This search looks for the biaxial strain in the (001) plane that brings the volume per atom of TiPbO4 (Cmmm) to 12.087 Å³, to within 0.030 Å³, using LDA calculations in VASP. The set of permitted settings is limited to -1.2, 0, +1.2 and +2.4 %.

The initial run is made at -1.2 % and gives 11.712 Å³. +1.2 % is chosen next because the value is too low and stretching a crystal usually gives it more volume. The calculation returns 12.072 Å³. This value is close enough to the target, and the search stops here.